The band gap of 9 crystals that contain lutetium is calculated one candidate after another with PBE in Quantum ESPRESSO 7.5, until one is within 0.200 eV of 4.659 eV. Earlier calculations provide the mean nearest-neighbour distance for all candidates, as listed below.

| candidate | mean nearest-neighbour distance (Å) |
|---|---|
| Na2LaLuO4 (I-4m2) | 2.2952 |
| LuScAl2O6 (Fm-3m) | 1.9785 |
| LuS (rock salt) | 2.6788 |
| Lu2ScAlO6 (P4/mmm) | 2.0278 |
| LuTaO4 (P2/c) | 1.9727 |
| LuF3 (P-3m1) | 2.1912 |
| Lu2SO2 (P-3m1) | 2.3199 |
| LuBO3 (R-3c) | 1.5523 |
| Lu4Sb2O (I4/mmm) | 2.6676 |

Among crystals that contain lutetium, a larger mean nearest-neighbour distance has mostly gone together with a smaller band gap in earlier results, and the choice was made accordingly.

Lu4Sb2O is calculated first. Its band gap is 0.000 eV.

Because the result is too low, LuTaO4 is calculated next, as its mean nearest-neighbour distance of 1.9727 Å is smaller. It gives 4.393 eV.

The value is under the target. Next is LuBO3, whose mean nearest-neighbour distance is smaller, at 1.5523 Å. The result is 5.462 eV.

Based on the results and the rule used to guide the search, the crystal sought should have a mean nearest-neighbour distance between 1.5523 Å and 1.9727 Å. None of the remaining candidates falls within these limits, so the search was stopped. The nearest value came from LuTaO4 (4.393 eV).